For Mg2ZnO3 (Immm), the question is which thickness of a film with (001) faces gives an ionisation energy of 3.897 eV within 0.020 eV. It is answered with PBE calculations, run in VASP. Only the settings 4.5, 9.1, 13.6 and 18.1 Å are available for runs.

The result of the first run, at 18.1 Å, is 4.384 eV.

The search began at the edge of the available settings, where the result came out too high. This leaves one direction open, and the run with 13.6 Å gives 4.378 eV.

Moving on in the same direction, the next run at 4.5 Å gives 3.905 eV.

With 3.905 eV at 4.5 Å, the target is reached. In total, three runs were made.